Matching a target effective electron mass within a set of crystals that contain zirconium

Among 11 crystals that contain zirconium, we look for one with an effective electron mass of 0.67 mₑ within 0.01 mₑ, calculating the effective electron mass with PBE in ABINIT for one candidate at a time. The calculations start from crystal structures relaxed with PBEsol.

For each candidate, the band gap is already known from earlier calculations:

\begin{tabular}{lrr}
\hline
candidate & structure & band gap (eV) \\
\hline
MgZrB2O6 & R-3 & 4.357 \\
KNaZrN2 & P-4m2 & 1.504 \\
Ba2ZrPbO6 & Fm-3m & 2.250 \\
ZrSiC2 & R3m & 0.989 \\
ZrHfPb2O6 & P4mm & 2.243 \\
BaSrZrPbO6 & F-43m & 2.442 \\
ZrGe2N4 & R3m & 0.987 \\
BaZr2PbO6 & Amm2 & 3.506 \\
ZrGeO4 & Cmmm & 1.429 \\
CaZrO3 & P4mm & 3.486 \\
Sr2ZrPbO6 & Fm-3m & 2.654 \\
\hline
\end{tabular}

Earlier results establish a rule that holds for crystals that contain zirconium: the band gap and the effective electron mass mostly rise together. This rule steers the search.

Our first calculation, for ZrHfPb2O6, gives an effective electron mass of 0.33 mₑ.

The result is too low. A larger band gap points to BaSrZrPbO6, with 2.442 eV, and the calculation gives 0.37 mₑ.

Since the result is too low, the next candidate has a larger band gap. We choose Sr2ZrPbO6 (2.654 eV) and obtain 0.38 mₑ.

The value falls short of the target, so we move to CaZrO3, whose band gap of 3.486 eV is larger. It gives 0.67 mₑ.

This crystal is the one the search looks for, so it ends here.